The task is to find, among 13 crystals that contain vanadium, a crystal whose Young's modulus is 294.40 GPa within 10.00 GPa. Each candidate is computed in turn with PET-OMat-S in UPET. The formation energy of each candidate is known from earlier calculations and is listed in the table below.

| candidate | structure | formation energy (eV/atom) |
|---|---|---|
| HfVN2 | P4/mmm | -1.38 |
| HfVN2 | P-6 | -1.24 |
| VZn2Au | P4/mmm | -0.07 |
| Ta2VC3 | P-6 | -0.08 |
| Ba3Sr3V2N6 | P-6 | -0.89 |
| NbVN2 | Fdd2 | -1.13 |
| VNiSi | half-Heusler | -0.36 |
| NbVCrN3 | P-62m | -0.85 |
| ZrV2C | Cmcm | -0.33 |
| TiTaV2Si8 | C222 | -0.49 |
| TaVCN | P3m1 | -0.73 |
| Ta6V7 | R-3m | -0.08 |
| VPdSiGe | Pm | -0.32 |

To guide the choice, we use a trend from earlier results for crystals that contain vanadium: those with a higher formation energy mostly have a lower Young's modulus. Starting with Ta2VC3, the calculation gives a Young's modulus of 238.40 GPa. Too low, then. Next is VPdSiGe, whose formation energy of -0.32 eV/atom is lower, and it yields 161.25 GPa. The value for VPdSiGe went the wrong way, which shows that formation energy alone does not decide the outcome. We go on. To bring the value up, the next candidate has a lower formation energy: TaVCN (-0.73 eV/atom). It returns 464.04 GPa. The last two results, joined by a straight line, point to a formation energy of about -0.50 eV/atom. Nearest among those left is TiTaV2Si8 (-0.49 eV/atom), which yields 292.55 GPa. Since this crystal meets the target, the search is complete after four runs.